Calculations with PBE in VASP, done one candidate at a time, are used to find which of 11 crystals of space group P-31m has a minimum optical phonon frequency of 135.8 cm⁻¹ within 3.0 cm⁻¹.

Earlier calculations give the mean nearest-neighbour distance of each candidate, as listed below.

| candidate | mean nearest-neighbour distance (Å) |
|---|---|
| MnAs2O6 | 1.9084 |
| Li2HfF6 | 2.0253 |
| PbSb2O6 | 2.0889 |
| Li2ZrF6 | 2.0413 |
| Li2SnF6 | 2.0207 |
| SrSb2O6 | 2.0842 |
| CaSb2O6 | 2.0660 |
| PdAs2O6 | 1.9145 |
| CdAs2O6 | 1.9209 |
| HgAs2O6 | 1.9300 |
| BaSb2O6 | 2.1057 |

Within crystals of space group P-31m, earlier results link a larger mean nearest-neighbour distance to a lower minimum optical phonon frequency in most cases, which guides the choice of candidates.

Starting with Li2ZrF6 gives 161.9 cm⁻¹. With the result too high, BaSb2O6 is chosen for its larger mean nearest-neighbour distance of 2.1057 Å. It returns 86.9 cm⁻¹. Linear estimate: a mean nearest-neighbour distance near 2.0637 Å. The closest remaining candidate is CaSb2O6, at 2.0660 Å, with a result of 136.9 cm⁻¹. Here the crystal that was looked for is found, and no further candidates are needed.